We sought the pressure at which the mean nearest-neighbour distance of Ga2AsP (R3m) reaches 2.3926 Å within 0.0010 Å, using CHGNet 0.3.0 calculations in the chgnet package. Calculations are available only at the following settings: 0, 0.5, 1, 1.5 and 2 GPa.

The first setting, 1 GPa, gives a value of 2.3803 Å. Because pressure usually brings the atoms closer together, a value that is too low indicates on which side the target lies. The next run was therefore made at 0 GPa and yielded 2.3924 Å. This agrees with the target of 2.3926 Å within the tolerance, and the search ends after two runs.